The mean nearest-neighbour distance of FeSi (P2_13) is to be brought to 2.278 Å, within 0.002 Å, by a suitable choice of biaxial strain in the (111) plane. The calculations use PBEsol in GPAW. The choice is limited to -2, -1, 0, +1 and +2 %, since these are the only settings at which runs can be made.

The result of the first run, at 0 %, is 2.269 Å. Here the value is too low, and stretching a crystal usually moves its atoms apart. This points to +1 % as the next setting, which yields 2.277 Å. The target, 2.278 Å, is reached within the tolerance, so the search ends.